Finding the pressure that gives LiLaTi2O6 (I-42m) the right density

To settle which pressure yields a density of 5.001 g/cm³ for LiLaTi2O6 (I-42m), within 0.007 g/cm³, a series of PET-OMat-S calculations was run in UPET 0.3.1. Because runs can only be performed at 0, 1.5, 3 and 4.5 GPa, the question comes down to choosing among these settings.

A first calculation at 3 GPa yields 4.956 g/cm³. So far the result is too low. Physics offers a guide here: pressure raises the density. Following that hint, the next run uses 4.5 GPa and yields 5.000 g/cm³. This result is close enough to the target of 5.001 g/cm³, and the search stops.